Among 12 point defects in crystals that contain molybdenum, I searched for one whose change in volume per atom is -0.664 % to within 0.100 %. Each candidate was calculated separately with PBE+D3(BJ) in VASP.

The distance to the site's neighbours of each candidate is known from earlier calculations and is listed below.

```
candidate   crystal structure                                                                defect  mean distance to neighbours (Å)
TaWMo2Se8                P3m1                                            Sb-doped, cell of 36 atoms                           2.9164
W3MoSe4S4                P3m1                                            Bi-doped, cell of 36 atoms                           2.8871
W3MoSe2S6                  Pm                                             P-doped, cell of 24 atoms                           2.4234
ReMo3S8                  Pmm2                                            Fe-doped, cell of 24 atoms                           2.3318
MoSnSe4                 P-6m2                                            As-doped, cell of 24 atoms                           2.5955
NbMoS4                  P-6m2                                            Al-doped, cell of 24 atoms                           2.4356
NbMoSe2S2                P3m1                                            Sb-doped, cell of 24 atoms                           2.7807
W3MoTe4Se4               Pmm2                                                                25% Bi                           2.9208
MoPI                   P6_3mc                                                                25% Se                           2.5491
MoTeS                   P-3m1   N-doped, −0.8% biaxial strain in the (0001) plane, cell of 24 atoms                           1.9940
MoSe2                P6_3/mmc                      12.5% Nb, +3% biaxial strain in the (0001) plane                           2.5745
Mo2TeSe2S                P3m1  Br-doped, +1.5% biaxial strain in the (0001) plane, cell of 24 atoms                           2.6210
```

Earlier results for point defects in crystals that contain molybdenum link the two properties: a larger distance to the site's neighbours mostly means a larger change in volume per atom. I pick the candidate accordingly.

Starting candidate: MoPI with 25% Se, result -2.340 %. To bring the value up, I picked W3MoTe4Se4 with 25% Bi, with a larger distance to the site's neighbours (2.9208 Å), and got 0.644 %. By a linear estimate from the last two results, the target corresponds to a distance to the site's neighbours near 2.7579 Å. The closest candidate left is Sb-doped NbMoSe2S2, at 2.7807 Å. It gave 0.238 %. The result is above the target. Next came MoSe2 with 12.5% Nb, with a smaller distance to the site's neighbours of 2.5745 Å, which gave -0.728 %. That matches the target of -0.664 % within the tolerance, so this is the crystal I was after.